## Finding the share of O replaced by F at which TiSiO4 (Cmmm) has the desired maximum gap near the Fermi level

Calculations with AM05, run in VASP, are used to find the share of O replaced by F that gives TiSiO4 (Cmmm) a maximum gap near the Fermi level of 2.18 eV within 0.06 eV. The runs are restricted to the settings 0, 6.25, 12.5 and 25 %. Intermediate values cannot be computed.

Starting at 6.25 %, the result is 1.28 eV. Too low. With one run only, the direction is unclear, and a second run at 0 % is made. It yields 1.02 eV. Drawing a straight line through the last two results places the target at about 27.9 %. The run is made at 25 %, the nearest setting, and gives 2.15 eV. The target is 2.18 eV, and this result falls within the tolerance. The search ends after three runs.